Using the unnamed code with PBEsol, we search for the pressure at which the mean nearest-neighbour distance of V3Mn3Sn2 (Pm) equals 2.418 Å to within 0.001 Å. For this question, results are available only for 0, 2.5, 5 and 7.5 GPa.

A first run at 7.5 GPa gives a value of 2.403 Å. The result is too low. Physics helps with the next choice here: pressure usually brings the atoms closer together. Following this, we move to 5 GPa, which gives 2.407 Å. Fitting a straight line to the last two points, we expect the target at roughly −1.9 GPa. The closest available choice, 0 GPa, yields 2.418 Å. So 0 GPa is the answer, with a value of 2.418 Å. We needed three runs to reach it.